Search among crystals of space group C2/m that contain oxygen for a target transverse speed of sound

A crystal with a transverse speed of sound of 1.8 km/s, within 0.1 km/s, is sought among 14 crystals of space group C2/m that contain oxygen. One candidate at a time is calculated with PBEsol in VASP 6.6.1. The mean atomic mass of each candidate is already known and is listed below.

| candidate | mean atomic mass (u) |
|---|---|
| Ga2Si2O7 | 28 |
| CaZnO2 | 34 |
| Ba2LaNbO6 | 60 |
| Ta2CdO6 | 63 |
| Al2GaCu3O6 | 34 |
| MgH4Cl2O2 | 15 |
| NaLi2Co3O6 | 26 |
| GaIn2Cu3O6 | 49 |
| Lu2Si2O7 | 47 |
| YIn2Cu3O6 | 50 |
| Zn2GeSn2O8 | 44 |
| MgV2O6 | 25 |
| Ta2O5 | 63 |
| Ba2Bi2Se3O2 | 107 |

For crystals of space group C2/m that contain oxygen, earlier results link the mean atomic mass to the transverse speed of sound. Those with a higher mean atomic mass mostly have a lower transverse speed of sound. The search makes use of this trend. Candidate 1 is Al2GaCu3O6. Its transverse speed of sound is 3.7 km/s. The result is above the target. A higher mean atomic mass is chosen next: Ba2Bi2Se3O2, with 107 u, which gives 1.8 km/s. The crystal therefore meets the target. No further candidates were examined.